Which of these 16 crystals of space group C2 has a band gap of 2.469 eV, within 0.100 eV? We calculate the band gap one candidate at a time with r2SCAN in GPAW. For each candidate, the mean nearest-neighbour distance is known from calculations done before. The values are:

| candidate | mean nearest-neighbour distance (Å) |
|---|---|
| SiGeSn2Se4S4 | 2.27 |
| Si11Sn | 2.37 |
| LuYSi2O7 | 1.74 |
| Zn2Si2As3P | 2.33 |
| Li2Ga2TeS3 | 2.37 |
| SiC3 | 1.67 |
| Al3GaOs2 | 2.58 |
| Ti4AlSi4Ge3 | 2.57 |
| Ga2In3As5 | 2.52 |
| Mg3Zn3Al4N8 | 1.94 |
| TaNb3N4 | 2.21 |
| ZrHfSi2Ge2 | 2.68 |
| Al2B3As5 | 2.17 |
| K2Hg3Ge2S8 | 2.39 |
| Hg2GeSnAs2P2 | 2.46 |
| TaNbP2 | 2.53 |

We lean on earlier results for crystals of space group C2, in which a larger mean nearest-neighbour distance mostly goes together with a smaller band gap. The search opens with TaNb3N4. Its band gap is 0.588 eV. The value is too low, so we went for LuYSi2O7, which has a smaller mean nearest-neighbour distance of 1.74 Å. It gives 5.390 eV. A linear estimate from the last two results points to a mean nearest-neighbour distance near 2.03 Å. The nearest remaining candidate is Mg3Zn3Al4N8 (1.94 Å), which gives 2.441 eV. So this is the crystal we were looking for, and the search ends after three runs.